# Share of Sn replaced by Si as a control on the band gap of SnO2 (rutile)

For SnO2 (rutile), the question is which share of Sn replaced by Si yields a band gap of 3.408 eV within 0.200 eV. Calculations with PBEsol, carried out in CP2K, provide the answer. It should be kept in mind that the calculations were restricted to 0, 25, 50, 75 and 100 %.

Starting at 25 %, the result is 1.231 eV. The value lies below the target. Since one run alone cannot show the direction, we try 75 % next and obtain 3.369 eV. With the result now inside the tolerance, the search ends. It required two runs in all.